Calculations with r2SCAN+SOC in the unnamed plane-wave code are used to find, among 11 crystals of space group Pmm2, one whose formation energy equals -1.25 eV/atom within 0.05 eV/atom. One candidate is calculated at a time. For reference, the volumes per atom of the candidates, taken from earlier calculations, are as follows.

| candidate | volume per atom (Å³) |
|---|---|
| TiNbN2 | 10.294 |
| AlGa3Sb3P | 26.592 |
| TaMoN2 | 10.429 |
| Nb3VN4 | 10.156 |
| AlGa3Bi3P | 28.858 |
| TaWCN | 10.601 |
| AlGa3As3P | 22.148 |
| TaMoCN | 10.581 |
| WMoSiC | 12.869 |
| Ta2NbRuN4 | 10.692 |
| WMoSiN | 12.764 |

The choice of candidate is guided by earlier results for crystals of space group Pmm2: where the volume per atom is larger, the formation energy is mostly higher as well.

TaMoCN is taken first. Its formation energy comes out as -0.76 eV/atom. The value is above the target. Next comes a crystal with a smaller volume per atom: Nb3VN4, at 10.156 Å³. Its result is -1.26 eV/atom. The result is close enough to -1.25 eV/atom, so this is the crystal that was looked for. The search took two runs.